For a set of 16 crystals of four elements, the task is to find one with a band gap of 1.79 eV, within 0.10 eV. Candidates are calculated one by one with GLLB-SC in GPAW 26.7.0. The crystal structures had been relaxed with r2SCAN before these calculations.

Below, the table lists the mean atomic mass of each candidate, which is already known.

```json
[
  {"candidate": "Ba2TiSnO6", "structure": "Fm-3m", "mean atomic mass (u)": 54},
  {"candidate": "Al2GaInN4", "structure": "Amm2", "mean atomic mass (u)": 37},
  {"candidate": "SrCdPF", "structure": "P4/nmm", "mean atomic mass (u)": 63},
  {"candidate": "Al2GaInN4", "structure": "Pm", "mean atomic mass (u)": 37},
  {"candidate": "SrTiAl2O6", "structure": "R32", "mean atomic mass (u)": 29},
  {"candidate": "ZrSnTeS3", "structure": "P1", "mean atomic mass (u)": 72},
  {"candidate": "YScInN3", "structure": "I4mm", "mean atomic mass (u)": 48},
  {"candidate": "Cd2SiGeAs4", "structure": "I-4", "mean atomic mass (u)": 78},
  {"candidate": "ZnCdHgS3", "structure": "C2", "mean atomic mass (u)": 79},
  {"candidate": "Zn6WMoN8", "structure": "Pm", "mean atomic mass (u)": 49},
  {"candidate": "Zn3HgTe2Se2", "structure": "Pm", "mean atomic mass (u)": 101},
  {"candidate": "TiNbSbO6", "structure": "P-1", "mean atomic mass (u)": 40},
  {"candidate": "Mg3ZnSe2S2", "structure": "Cm", "mean atomic mass (u)": 45},
  {"candidate": "Zn2GeSnO6", "structure": "R3", "mean atomic mass (u)": 42},
  {"candidate": "CaTiPb2O6", "structure": "P4mm", "mean atomic mass (u)": 60},
  {"candidate": "ZnBeHgS3", "structure": "P3m1", "mean atomic mass (u)": 62}
]
```

Among crystals of four elements, a higher mean atomic mass has mostly come with a smaller band gap in earlier results. The search used this to decide which candidate to try.

For the first candidate, Zn6WMoN8, the result is 3.48 eV. Since the value is too high, the next candidate is ZrSnTeS3, with a higher mean atomic mass of 72 u. Its result is 1.75 eV. The search stopped here, since this crystal gives the required value within the tolerance.